A search among crystals that contain mercury for a target effective hole mass

The aim is to identify which of 11 crystals that contain mercury has an effective hole mass of 1.346 mₑ, to within 0.050 mₑ. The effective hole mass is calculated with HSE06 in VASP 6.6.1, one candidate at a time. Previous calculations have established the band gap of each candidate. The table below presents these values.

| candidate | structure | band gap (eV) |
|---|---|---|
| Mg2CdHgTe4 | P3m1 | 1.331 |
| GaAgHg2Se3S | Cm | 0.734 |
| MgHg2Te3 | P3m1 | 0.586 |
| KLiHgTe2 | I-4m2 | 1.337 |
| AlHgSbSe | R3m | 0.534 |
| AlCdCuHgSe4 | I-4 | 1.210 |
| Cu2HgSnSeS3 | Cm | 0.759 |
| Li2HgSiSe4 | I-42m | 2.224 |
| Cu2HgSiS4 | I-42m | 1.669 |
| Ag2HgSiTe3Se | Cm | 0.871 |
| Cu2HgSiTe3S | Cm | 0.923 |

As earlier results for crystals that contain mercury show, those with a larger band gap mostly have a larger effective hole mass as well, and this relationship informs the order in which candidates are examined. For GaAgHg2Se3S, the first crystal considered, the effective hole mass comes out as 0.227 mₑ. The result is below the target, which points to a crystal with a larger band gap. For Cu2HgSiS4, with a band gap of 1.669 eV, the value obtained is 0.544 mₑ. This value is too low, so a crystal with a larger band gap is considered next: Li2HgSiSe4, whose band gap is 2.224 eV. It gives 1.550 mₑ. None of the untried candidates has a band gap between 1.669 eV and 2.224 eV, which is the range that the results and the guiding rule indicate for the wanted crystal. The search is therefore closed without a result. The nearest value obtained was 1.550 mₑ, for Li2HgSiSe4.